Matching a target bulk modulus within a set of crystals that contain indium

We sought, among 11 crystals that contain indium, one with a bulk modulus of 132.37 GPa, within 4.00 GPa. The bulk modulus was calculated for one candidate at a time, using PBE+D3 in CP2K 2026.2. The volume per atom of each candidate, known from earlier calculations, is listed in the following table.

<table>
<tr><th>candidate</th><th>structure</th><th>volume per atom (Å³)</th></tr>
<tr><td>GaInS2</td><td>P6_3mc</td><td>24.173</td></tr>
<tr><td>GaInS2</td><td>R3m</td><td>24.194</td></tr>
<tr><td>LaIn3</td><td>Cu3Au type</td><td>26.837</td></tr>
<tr><td>In2SbP</td><td>P-4m2</td><td>30.830</td></tr>
<tr><td>In2SbAs</td><td>P-4m2</td><td>32.480</td></tr>
<tr><td>InN</td><td>wurtzite</td><td>16.028</td></tr>
<tr><td>InAlSb2</td><td>R3m</td><td>32.678</td></tr>
<tr><td>InN</td><td>zinc blende</td><td>16.060</td></tr>
<tr><td>In4SbAs2P</td><td>P-42m</td><td>30.010</td></tr>
<tr><td>AlIn2AsP2</td><td>P3m1</td><td>25.072</td></tr>
<tr><td>InBPN</td><td>P3m1</td><td>13.981</td></tr>
</table>

Earlier results for crystals that contain indium show that those with a larger volume per atom mostly have a lower bulk modulus, and this trend guided the choice of candidates.

The first candidate, InAlSb2, gives a bulk modulus of 45.62 GPa. With the value below the target, we turned to InN (zinc blende), whose volume per atom is smaller at 16.060 Å³, giving 124.90 GPa. Following the linear estimate of about 14.494 Å³ for the volume per atom, the next candidate was InBPN (13.981 Å³), which yields 130.51 GPa. Since its value matches the target of 132.37 GPa within the tolerance, this crystal is the one that was looked for.